We want to find, among 12 films that contain tantalum, one with an ionisation energy of 7.10 eV, give or take 0.10 eV. Candidates are calculated one after another with PBEsol in GPAW.

Earlier calculations give the following band gaps for the candidates.

```
candidate,crystal structure,film,band gap (eV)
TaVO5(010),P2_1/m,7.4 Å,1.7
Ta3In3Te4O8(001),–,"8 Å, Te at the surface",0.2
YTaO4(001),P2_1,15.9 Å,2.6
TaAlO4(010),Pbcn,11.3 Å,3.3
TaSiC2(10-10),P6_3mc,5.5 Å,0.2
TaSeN(001),P2_1/c,11.2 Å,0.2
Hf3Ta2O10(001),–,"8 Å, Ta at the surface",0.2
Sc2TaNbO8(001),Immm,6.8 Å,3.0
Na2TaNbO6(11-20),R-3,8.2 Å,2.5
LaTaSi2O8(100),I-4m2,6.9 Å,3.2
TaNbO5(010),P2_1/m,5.7 Å,2.2
Ta2ZnO6(100),P4_2/mnm,9.5 Å,3.2
```

In earlier work on films that contain tantalum, the ionisation energy has generally been higher where the band gap is larger, so we pick candidates with that in mind.

Starting with TaSeN(001), the result is 5.61 eV.

The result is too low. Choosing a larger band gap, we take TaVO5(010), whose band gap is 1.7 eV, and get 6.66 eV.

From a straight line through the last two results, the band gap we want is about 2.3 eV. The nearest remaining candidate is TaNbO5(010) (2.2 eV), giving 6.17 eV.

The result for TaNbO5(010) has moved away from the target, against the rule of thumb, so the band gap is clearly not all that counts. The search continues. Since the value is too low, a crystal with a larger band gap comes next. That is Sc2TaNbO8(001), at 3.0 eV, and it yields 7.07 eV.

This crystal is the one sought, which ends the search after four runs.